We want to find the isotropic strain at which CsSnI3 (cubic perovskite) has a pressure of 1.30 GPa, give or take 0.08 GPa. The runs use PBE in the unnamed code. The settings available for a run are -3, -2.4, -1.8, -1.2 and −0.6 %, and nothing in between.

The first run, at −1.2 %, gives 0.73 GPa.

Running −2.4 % next gives 1.47 GPa. This setting was chosen because the value was too low and compressing the lattice raises the pressure.

We now know the target falls between −2.4 % and −1.2 %. At −1.8 %, between the two, we get 1.09 GPa.

The closest result is 1.47 GPa, from −2.4 %, but it is still outside the tolerance. The target 1.30 GPa lies between the results for the neighbouring settings −2.4 % and −1.8 %, and a linear estimate places it at about −2.13 %.